Determination of the biaxial strain in the (0001) plane that gives FeCoSn2 (P6/mmm) a specified maximum atomic spin moment

At which biaxial strain in the (0001) plane does the maximum atomic spin moment of FeCoSn2 (P6/mmm) come to 2.198 μB, within 0.009 μB? Calculations with PBE, performed in CP2K 2026.2, are used to answer this. Only the following settings can be evaluated: 0, +1.2, +2.4 and +3.6 %.

The search begins at 0 %, which gives 2.134 μB. The first run, at the extreme setting, fell short of the target. The search is thus confined to one side, and the next run, at +1.2 %, gives 2.196 μB. The result is close enough to the target, and the search stops after two runs.